The question is at which biaxial strain in the (100) plane the in-plane stress of NbAl5AgW2 (Fmm2) reaches 0.459 GPa, within 0.100 GPa. We answer it with MACE-MPA-0 calculations in MACE 0.3.16. The set of possible runs is limited to -1, -0.5, +0.5 and +1 %.

Our first setting is +1 %, and it gives 1.365 GPa. The value so far is too high. We know that more stretching needs more tensile stress, so the next setting should lie on the side that corrects this. That points to −0.5 %, which gives −0.111 GPa. A straight line through the last two results hits the target at roughly +0.08 %. The nearest setting to that is +0.5 %, which gives 0.479 GPa. So the result falls within the tolerance, and the search is finished after three runs.

For reference, here is every run in the order it was made.

```
strain (%)  in-plane stress (GPa)
1                           1.365
−0.5                       −0.111
0.5                         0.479
```